## What strain along [001] under uniaxial stress gives TaNb5As2P4 (Imm2) the uniaxial stress we are after

To find the strain along [001] under uniaxial stress at which TaNb5As2P4 (Imm2) has a uniaxial stress of -0.9 GPa (within 0.2 GPa), I did a series of PBEsol runs with VASP. We can run at -1, -0.5, +0.5 and +1 %, but not at anything in between or beyond those.

Starting at +0.5 %, I obtained 1.0 GPa. Because more stretching needs more tensile stress, a value that is too high tells you which side of the range to search. I therefore went to -0.5 % and got -1.0 GPa. That falls within the tolerance, so no further runs were needed. Interpolating between the runs, exactly -0.9 GPa would be reached at about -0.450 %.